This section identifies which of 17 point defects in crystals that contain tin reaches a defect formation energy of 2.71 eV to within 0.20 eV. Each candidate is calculated in turn with PBE+D3(BJ) in GPAW.

The following table lists the outward shift of the neighbours of the candidates, taken from earlier calculations.

```json
[
  {"candidate": "Sn2TeS3", "crystal structure": "P3m1", "defect": "S vacancy (site 3 of 3), cell of 23 atoms", "mean outward shift of neighbours (Å)": 0.01},
  {"candidate": "Sn4Se7S", "crystal structure": "Pm", "defect": "Sn vacancy (site 1 of 4), cell of 23 atoms", "mean outward shift of neighbours (Å)": -0.40},
  {"candidate": "Hf3SnS8", "crystal structure": "P-3m1", "defect": "Hf vacancy (site 2 of 2), cell of 35 atoms", "mean outward shift of neighbours (Å)": -0.12},
  {"candidate": "GeSnSe4", "crystal structure": "P-3m1", "defect": "Sn-on-Se antisite (next to 3 Sn), cell of 24 atoms", "mean outward shift of neighbours (Å)": 0.02},
  {"candidate": "GeSnSe3S", "crystal structure": "P3m1", "defect": "S-on-Sn antisite, cell of 24 atoms", "mean outward shift of neighbours (Å)": -0.08},
  {"candidate": "ZrSnSe2S2", "crystal structure": "Pm", "defect": "Se vacancy (next to 2 Sn and 1 Zr), cell of 23 atoms", "mean outward shift of neighbours (Å)": 0.20},
  {"candidate": "SnSeS", "crystal structure": "P3m1", "defect": "S-on-Sn antisite, cell of 27 atoms", "mean outward shift of neighbours (Å)": -0.05},
  {"candidate": "ZrHfSn2S8", "crystal structure": "P3m1", "defect": "Sn vacancy (site 2 of 2), cell of 35 atoms", "mean outward shift of neighbours (Å)": -0.26},
  {"candidate": "Sn2Se3S", "crystal structure": "C2/m", "defect": "Se vacancy (site 3 of 3), cell of 23 atoms", "mean outward shift of neighbours (Å)": 0.02},
  {"candidate": "TiSnS4", "crystal structure": "P-3m1", "defect": "S vacancy (next to 3 Ti), cell of 23 atoms", "mean outward shift of neighbours (Å)": 0.27},
  {"candidate": "Sn2SeS3", "crystal structure": "P3m1", "defect": "Se-on-Sn antisite (next to 3 S and 3 Se), −1% biaxial strain in the (0001) plane, cell of 24 atoms", "mean outward shift of neighbours (Å)": -0.02},
  {"candidate": "Sn2I3Br", "crystal structure": "P3m1", "defect": "Sn vacancy (next to 6 I), cell of 23 atoms", "mean outward shift of neighbours (Å)": -0.10},
  {"candidate": "SnTeS", "crystal structure": "P3m1", "defect": "Te-on-S antisite (site 1 of 2), cell of 24 atoms", "mean outward shift of neighbours (Å)": 0.06},
  {"candidate": "HfSn2Se6", "crystal structure": "C2/m", "defect": "Se vacancy (next to 1 Hf and 2 Sn), cell of 26 atoms", "mean outward shift of neighbours (Å)": 0.27},
  {"candidate": "ReSnS4", "crystal structure": "P-6m2", "defect": "S vacancy (next to 3 Sn), cell of 23 atoms", "mean outward shift of neighbours (Å)": -0.06},
  {"candidate": "Sn3Se5S", "crystal structure": "P3m1", "defect": "S vacancy, cell of 35 atoms", "mean outward shift of neighbours (Å)": 0.04},
  {"candidate": "TiSnSe4", "crystal structure": "P-3m1", "defect": "Ti vacancy, cell of 23 atoms", "mean outward shift of neighbours (Å)": -0.10}
]
```

Earlier results for point defects in crystals that contain tin link a larger outward shift of the neighbours to a lower defect formation energy in most cases, and the candidates are chosen accordingly.

1. The calculation begins with the Hf vacancy in Hf3SnS8 and yields 9.41 eV.
2. The value is too high. We therefore turn to the S vacancy in TiSnS4, whose outward shift of the neighbours is larger at 0.27 Å, and obtain 2.61 eV.

The S vacancy in TiSnS4 meets the target with 2.61 eV, after two runs.